Setting the volume per atom of Si (P6_3/mmc) by adjustment of biaxial strain in the (0001) plane

For Si (P6_3/mmc), the biaxial strain in the (0001) plane is varied until the calculated volume per atom equals 21.11 Å³ within 0.08 Å³. All runs use MACE-MPA-0 in MACE 0.3.16. Calculations are available only at the following settings: 0, +1.5, +3 and +4.5 %.

The search begins at 0 %, which gives 20.56 Å³.

The value so far is too low. Since stretching a crystal usually gives it more volume, the next run uses +1.5 %, which gives 21.09 Å³. This meets the tolerance, and the search is complete after two runs.